The question here is at which biaxial strain in the (001) plane the strain normal to the plane of PtS (P4_2/mmc) reaches 0.93 %, within 0.20 %, and calculations with PBEsol in ABINIT are used to answer it. The calculations, however, can be carried out only at the settings -2, -1, +1 and +2 %, and the answer must therefore be sought among these values.

We begin at +1 %, where the calculation gives -0.85 %. It is known that a crystal that is stretched in a plane usually gets thinner across it. With the current value too low, this fixes the side on which the search must continue, and the run with -2 % returned 1.76 %.

A linear estimate from the last two results places the target at about -1.0 %, so the next run is made at -1 %, the closest setting available, and gives 0.86 %. This meets the target 0.93 % within the tolerance, which concludes the search after three runs.